At which strain along [010] under uniaxial stress does the volume per atom of Si2CN4 (P2_1/m) come to 9.46 Å³? The answer is found by calculations with GFN1-xTB in tblite. A deviation of up to 0.01 Å³ is accepted. Calculations are restricted to the settings -1, 0, +1 and +2 %.

A first calculation is made at -1 %. It returns 9.30 Å³. The value so far is too low. Since stretching a crystal usually gives it more volume, the next setting is taken from the side this points to. That setting is +1 %. It gives 9.41 Å³. Fitting a straight line to the last two runs gives an estimate of +1.9 %. The run is made at +2 %, the nearest available setting. The result is 9.46 Å³. This value lies within the tolerance. The search is complete after three runs.